The task is to find, among 11 gold-doped crystals, a crystal whose substitution energy is 1.61 eV within 0.20 eV. Each candidate is calculated in turn with PBE, using Quantum ESPRESSO 7.5. The table below gives the change in volume per atom of each candidate, taken from earlier calculations.

```
candidate   crystal structure                      defect  change in volume (%)
MgSiN2                   R-3m  Au-doped, cell of 28 atoms                 4.015
MgSn2O3                P2_1/m  Au-doped, cell of 24 atoms                 2.193
CuOsO3                   R-3c  Au-doped, cell of 40 atoms                 1.482
BaPtSi                  P2_13  Au-doped, cell of 24 atoms                 0.691
PdPt3Si4                   Pm  Au-doped, cell of 32 atoms                 0.914
Hf2NiPtGe2              P-4m2  Au-doped, cell of 24 atoms                 2.483
MgZnGeO4                 Imma  Au-doped, cell of 28 atoms                 3.442
MnSe                NiAs type  Au-doped, cell of 36 atoms                 0.877
PtSb                NiAs type  Au-doped, cell of 32 atoms                 0.778
Sr2GaIn2Pb               P3m1  Au-doped, cell of 24 atoms                -3.646
Pd                        fcc  Au-doped, cell of 27 atoms                 0.644
```

Earlier results for gold-doped crystals show that those with a larger change in volume per atom mostly have a higher substitution energy. We use this to guide the choice.

Starting with Au-doped Sr2GaIn2Pb, the calculation gives -1.00 eV. Since the value is too low, we choose Au-doped Pd, with a larger change in volume per atom of 0.644 %, and obtain -0.17 eV. To bring the value up, we move to Au-doped MgSn2O3, whose change in volume per atom of 2.193 % is larger. Its result is 5.66 eV. Drawing a straight line through the two most recent results, we expect the target near a change in volume per atom of 1.117 %. The closest remaining candidate is Au-doped PdPt3Si4, at 0.914 %, which yields 1.60 eV. So this is the crystal we were seeking, and no further candidates need be examined.